## Determination of the biaxial strain in the (001) plane that yields a target volume per atom in Zn2SiO4 (I-42d)

The aim is to identify the biaxial strain in the (001) plane for which Zn2SiO4 (I-42d) exhibits a volume per atom of 11.550 Å³ within 0.010 Å³. The calculations employ PBE as implemented in VASP. Runs could be performed exclusively at -3, -2, -1 and 0 %, and no intermediate settings were considered.

We begin at 0 %, which gives 11.812 Å³. The current value is too high. As stretching a crystal usually gives it more volume, the appropriate next setting is −1 %, for which the calculation returned 11.729 Å³. A linear estimate based on the last two runs places the target near −3.2 %. The closest available setting is −3 %, which yields 11.555 Å³. The value thus meets the target of 11.550 Å³ within the stated tolerance, and the search ends here after three runs.